For BaFe2S4 (I4/m), the strain along [100] under uniaxial stress was sought at which the transverse strain equalled -0.60 % to within 0.07 %. All runs used PBE in GPAW. No runs could be made outside the settings -2, -1, +1 and +2 %.

The search started at -1 %, which gave 0.34 %. The last result was too high. The next setting, +2 %, was chosen on the side indicated by the fact that a crystal that is stretched in one direction usually shrinks across it. It gave -0.63 %. This satisfied the target value, -0.60 %, within the tolerance. The search was stopped after two runs. An interpolation between the runs put exactly -0.60 % at approximately +1.91 %.